Selecting one of the selenium-doped crystals by its substitution energy

Among 10 selenium-doped crystals, we look for one with a substitution energy of 3.1 eV ± 0.2 eV. Candidates are calculated one by one with PBEsol in the unnamed plane-wave code. The table lists the distance to the site's neighbours of each candidate, taken from earlier calculations.

<table>
<tr><th>candidate</th><th>crystal structure</th><th>defect</th><th>mean distance to neighbours (Å)</th></tr>
<tr><td>ZnAl2O4</td><td>spinel</td><td>Se-doped, cell of 56 atoms</td><td>2.16</td></tr>
<tr><td>SbO2</td><td>C2/c</td><td>Se-doped, cell of 36 atoms</td><td>1.90</td></tr>
<tr><td>Ba2CuHgS4</td><td>P4/mmm</td><td>Se-doped, cell of 32 atoms</td><td>2.43</td></tr>
<tr><td>MgCd5S6</td><td>P3m1</td><td>Se-doped, cell of 36 atoms</td><td>2.61</td></tr>
<tr><td>Cu2ZnSnS4</td><td>I-4</td><td>Se-doped, cell of 32 atoms</td><td>2.59</td></tr>
<tr><td>Ga4SnSb2Te</td><td>I-42m</td><td>Se-doped, cell of 32 atoms</td><td>2.60</td></tr>
<tr><td>Hf5Te4</td><td>I4/m</td><td>Se-doped, cell of 27 atoms</td><td>2.78</td></tr>
<tr><td>BaMn2P2</td><td>I4/mmm</td><td>Se-doped, cell of 25 atoms</td><td>2.34</td></tr>
<tr><td>Th2BrN2Cl</td><td>P2_1/m</td><td>Se-doped, cell of 24 atoms</td><td>3.50</td></tr>
<tr><td>ZnI2</td><td>–</td><td>Se-doped, sheet, cell of 36 atoms</td><td>2.39</td></tr>
</table>

Earlier calculations on selenium-doped crystals show distances to the site's neighbours and substitution energies mostly moving in opposite directions: a larger distance to the site's neighbours tends to come with a lower substitution energy. The search relies on this. We begin with Se-doped ZnAl2O4. Its substitution energy comes out as 9.6 eV. The value is too high. Moving to a larger distance to the site's neighbours, we take Se-doped Hf5Te4, whose distance to the site's neighbours is 2.78 Å, and obtain -0.6 eV. Drawing a straight line through the last two points gives a distance to the site's neighbours of about 2.56 Å for the target. Se-doped Cu2ZnSnS4, with 2.59 Å, is the nearest remaining candidate and gives 3.1 eV. This crystal is the one that was looked for, so the search ends after three runs.